Screening crystals with the half-Heusler structure for a target minimum direct gap

The aim is to identify which of 10 crystals with the half-Heusler structure has a minimum direct gap of 0.474 eV, within 0.040 eV. The minimum direct gap is calculated for one candidate at a time, using MS2 in GPAW 26.7.0.

For all candidates, the formation energy has already been calculated. The values are collected below.

| candidate | formation energy (eV/atom) |
|---|---|
| VFeSb | -0.231 |
| TaInPt | -0.393 |
| TaAlPt | -0.618 |
| TaFeSb | -0.278 |
| HfGaAu | -0.536 |
| TaGaPt | -0.579 |
| LiAlGe | -0.320 |
| HfRhAs | -0.952 |
| ZrGaAu | -0.635 |
| TaTlPt | -0.109 |

Among crystals with the half-Heusler structure, a higher formation energy has mostly been found together with a larger minimum direct gap in earlier results, and the search is directed accordingly.

For TaGaPt, the first crystal considered, the calculation gives 1.018 eV. The value lies above the target. The search therefore moves to HfRhAs, whose formation energy of -0.952 eV/atom is lower, and obtains 0.479 eV. With this result the search is complete after two runs. The crystal matches 0.474 eV within the tolerance.